**Matching a target minimum direct gap within a set of crystals of space group P4/mbm**

In this example we have 13 crystals of space group P4/mbm and want to find one whose minimum direct gap is 1.39 eV, within 0.20 eV. The minimum direct gap is calculated for one candidate at a time, using PBE in SIESTA. The mean nearest-neighbour distance of each candidate is already known from earlier calculations, and the table below lists it.

```
candidate  mean nearest-neighbour distance (Å)
Rb2HCl                                    3.07
SrTiO3                                    2.13
Li2HCl                                    2.23
CsGeI3                                    3.24
CsSnI3                                    3.35
RbBF4                                     1.81
SrSnO3                                    2.21
Rb3TiF7                                   2.25
Tl2HCl                                    2.79
SrHfO3                                    2.20
RbAlF4                                    2.01
RbTlF4                                    2.34
CsPbI3                                    3.39
```

A helpful pattern comes from earlier results for crystals of space group P4/mbm: when the mean nearest-neighbour distance is larger, the minimum direct gap is mostly smaller. We use this to decide where to look. To get started, we calculate SrHfO3 and obtain 3.84 eV. The result is too high. Following our rule, we turn to Rb2HCl, which has a larger mean nearest-neighbour distance of 3.07 Å, and obtain 3.44 eV. To bring the value down toward the target, we pick a crystal with a larger mean nearest-neighbour distance, namely CsPbI3 with 3.39 Å. It yields 1.59 eV. At 1.59 eV, CsPbI3 meets the target, and we reached it after three runs.